# Adjusting the biaxial strain in the (111) plane to reach a wanted mean nearest-neighbour distance in Fe (bcc)

Problem: at which biaxial strain in the (111) plane does the mean nearest-neighbour distance of Fe (bcc) reach 2.351 Å, within 0.003 Å? We answer this with calculations using LDA in CP2K 2026.2. The calculations are limited to the settings 0, +1.5, +3 and +4.5 %.

We begin at 0 %. The result is 2.398 Å. The first setting lies at the end of the range. Its value is too high. So the search continues on the one side that is left, with +1.5 %. This gives 2.373 Å. A straight line through the last two runs reaches the target at about +2.8 %. The nearest available setting is +3 %. It gives 2.353 Å. That is close enough to 2.351 Å. No further run is needed.